The search covers 15 crystals of space group Pnma, with a target Grüneisen parameter of 1.16 and a tolerance of 0.03. The Grüneisen parameter of one candidate at a time is calculated with PBEsol in VASP.

The table lists the bulk modulus of the candidates, as obtained in earlier calculations.

| candidate | bulk modulus (GPa) |
|---|---|
| LuPtSi | 154.94 |
| PtGe | 168.34 |
| TaPdSi | 224.06 |
| ScPdSi | 138.27 |
| TiNiSi | 186.73 |
| ZrPtSi | 200.10 |
| PbBr2 | 22.74 |
| LaGe | 70.67 |
| CoB | 331.83 |
| ZrSi | 151.98 |
| PbCl2 | 28.83 |
| CaH2 | 50.19 |
| TaPtSi | 243.90 |
| PdSi | 171.99 |
| CaF2 | 79.83 |

The choice of candidates follows a trend seen in earlier results for crystals of space group Pnma, where a higher bulk modulus mostly goes with a larger Grüneisen parameter.

The search starts with ZrSi, which gives 1.53. Since the value exceeds the target, a crystal with a lower bulk modulus is chosen next. This is CaH2, at 50.19 GPa, which gives 1.14. This lies inside the tolerance, which identifies this crystal as the one sought.